### Tuning the minimum direct gap of Ge3SnO8 (C2/m) by varying the strain along [100] under uniaxial stress

The question was at which strain along [100] under uniaxial stress Ge3SnO8 (C2/m) would have a minimum direct gap of 1.333 eV, to within 0.010 eV. Calculations with PBEsol in CP2K were used to answer it. Before these calculations, all structures had been relaxed with r2SCAN. We were able to run the calculations at -2, -1, 0, +1 and +2 % and at no other settings.

At 0 %, the first calculation gave 1.259 eV. The value was below the target. Since one run could not show the direction, a second run was made at +2 %, which gave 1.229 eV.

Going the other way, the next run was made at -2 %. It gave 1.354 eV. A linear estimate from the last two runs put the target at about -1.3 %. The closest setting available was -1 %, and the run there gave 1.297 eV. No setting met the tolerance. Neighbouring settings -2 % and -1 % gave results on either side of 1.333 eV, yet both were too far from it. Of the two, -2 % came closest with 1.354 eV. Interpolating linearly between them gave an estimate of about -1.6 %.